Which biaxial strain in the (0001) plane gives Gd2O3 (P-3m1) an in-plane stress of −2.17 GPa, within 0.30 GPa? Runs with SevenNet-l3i5 in SevenNet settle this. The available settings are -1, -0.5, +0.5 and +1 %. Runs cannot be performed anywhere else.

A first calculation at −0.5 % yields −1.30 GPa. The current result is too high. Given that more stretching needs more tensile stress, −1 % is the sensible next choice, and it yields −2.67 GPa. The search ends without a match. Settings −1 % and −0.5 % sit next to each other and bracket −2.17 GPa, but both miss the tolerance. Of the two, −1 % comes closest with −2.67 GPa. Interpolating linearly gives an estimate of about −0.82 % for the target.